Locating a crystal with a chosen bulk modulus among crystals of space group R3m

Our target is a bulk modulus of 81.54 GPa, within 7.00 GPa, among 15 crystals of space group R3m. Candidates are calculated one at a time with MACE-MPA-0 in MACE 0.3.16.

Earlier calculations give the volume per atom for every candidate, as summarised in the following table.

```
candidate    volume per atom (Å³)
GaIn3SbP3                   27.32
CuGeAsSe                    22.43
HfTiAl4C5                   11.54
Ga3In2P5                    23.22
SiPb3                       35.79
SnPbSeS                     27.61
AlInSbN                     22.02
NbSi4C5                     11.38
Al2In5Sb7                   34.25
Fe2Co2Ni                    11.45
Ge4TeS3                     25.47
CrAgSeS                     20.23
MgAlGa3CdO8                 11.08
Ni2Pd2Pt3                   14.48
Al4Ag3                      16.83
```

In earlier results for crystals of space group R3m, candidates with a larger volume per atom mostly had a lower bulk modulus, so we let the volume per atom steer the search. For AlInSbN, the first candidate, we obtain 62.16 GPa. The result falls short of the target, which points to a smaller volume per atom. We therefore take CrAgSeS (20.23 Å³) and obtain 69.37 GPa. Drawing a straight line through the last two points, we expect the target at a volume per atom of roughly 17.21 Å³. Al4Ag3, at 16.83 Å³, is the nearest of those remaining and gives 80.20 GPa. Al4Ag3 gives 80.20 GPa, close enough to 81.54 GPa, and is the answer after three runs.